## Selection among films with (010) faces by minimum direct gap

Objective: identify which of 10 films with (010) faces has a minimum direct gap of 0.781 eV, within 0.100 eV. The minimum direct gap is calculated with PBE in VASP 6.6.1, one candidate at a time.

For each candidate, mean nearest-neighbour distance is already available from earlier calculations:

```
candidate         crystal structure    film  mean nearest-neighbour distance (Å)
Sc2TiSiO7(010)                   Cm   4.4 Å                                 1.78
TeO2(010)                P2_12_12_1   7.7 Å                                 1.88
InSb3Te4Se2(010)                 Cm   8.4 Å                                 2.72
BiSb3Te3Se3(010)                 Cm   8.3 Å                                 2.71
TaNO(010)                    P2_1/c  10.1 Å                                 1.99
MgBe3O4(010)                     Cm   7.1 Å                                 1.64
Nb2O5(010)                     Pmmn  19.5 Å                                 1.87
ZnSb(010)                      Pbca   3.9 Å                                 2.59
Al4AsP3(010)                     Cm   5.9 Å                                 2.37
Ta2O5(010)                     Cmmm  13.1 Å                                 1.94
```

Guide for films with (010) faces: a larger mean nearest-neighbour distance mostly means a smaller minimum direct gap, according to earlier results. The first candidate is Al4AsP3(010), with a minimum direct gap of 0.396 eV. To raise the value, a crystal with a smaller mean nearest-neighbour distance is taken: TaNO(010), at 1.99 Å. Its result is 0.654 eV. From a straight line through the two latest results, the target corresponds to a mean nearest-neighbour distance of about 1.80 Å. The next candidate is Sc2TiSiO7(010), at 1.78 Å, with a result of 3.163 eV. Joining the last two results by a straight line gives a mean nearest-neighbour distance of roughly 1.98 Å for the target. The closest candidate left is Ta2O5(010), with 1.94 Å. It gives 1.951 eV. After four runs, the search ends with no crystal found. On the evidence and the guiding rule, the required mean nearest-neighbour distance lies between 1.94 Å and 1.99 Å, and no remaining candidate has a mean nearest-neighbour distance in that range. The nearest value obtained was that of TaNO(010), 0.654 eV.